### Finding the pressure that gives NaAgB2Se4 (I422) a chosen mean nearest-neighbour distance

Task: find the pressure at which NaAgB2Se4 (I422) has a mean nearest-neighbour distance of 2.237 Å, give or take 0.002 Å. Each run uses PBEsol in VASP 6.6.1. Bear in mind that the runs are limited to 0, 2, 4 and 8 GPa.

A first calculation at 0 GPa gives 2.256 Å. The result so far is too high. Physics gives a guide here: pressure usually brings the atoms closer together. Following it, we choose 2 GPa and obtain 2.246 Å. On a straight line through the last two results, the target lies at about 3.8 GPa. At 4 GPa, the nearest available setting, we get 2.237 Å. That lies within the tolerance. The search is complete after three runs.